I go through 13 crystals that contain sulfur one by one, calculating the shear modulus with PET-OMAD-S in UPET 0.3.1, until one is within 0.70 GPa of 50.39 GPa. I collect the volume per atom of each candidate from earlier calculations in the table below.

```
candidate     structure  volume per atom (Å³)
Ni3S4             Fd-3m                  14.3
MgPb2SeS2         P-3m1                  23.7
TiSnS4             Imma                  21.1
Cd8Te6SeS          Pmm2                  32.1
Cu4Bi3SbS8           Pm                  20.9
PbS           rock salt                  25.7
Zn3SeS2            Imm2                  20.2
MgCd5Te3Se2S         Cm                  30.2
Cd5Te2SeS2        I-4m2                  29.0
Ge3SnS4            Cmmm                  20.2
ZnHgS2           P6_3mc                  22.1
Zn4CdSeS4           R3m                  20.8
Zn2TeS             P3m1                  23.5
```

Earlier results for crystals that contain sulfur show that those with a larger volume per atom mostly have a lower shear modulus. I use this to choose the next candidate.

For PbS, the first candidate, the shear modulus is 25.23 GPa. That is below the target. I move to a smaller volume per atom and take Ni3S4 (14.3 Å³), which gives 50.10 GPa. This crystal meets the target of 50.39 GPa, and the search is over.